**Determination of the biaxial strain in the (0001) plane at which MgSc7 (P-6m2) attains a target strain normal to the plane**

The question addressed was at which biaxial strain in the (0001) plane the strain normal to the plane of MgSc7 (P-6m2) attains 1.90 %, within 0.20 %. It was answered by LDA calculations performed with GPAW. No runs can be carried out except at -2.4, -1.2, +1.2 and +2.4 %.

Initially, -1.2 % was used, and 0.83 % was obtained. A value that is too low has been obtained up to this point. Since a crystal that is stretched in a plane usually gets thinner across it, the setting -2.4 % is selected next, and the result is 1.79 %. With 1.79 % at -2.4 %, the target of 1.90 % is met. The search required two runs.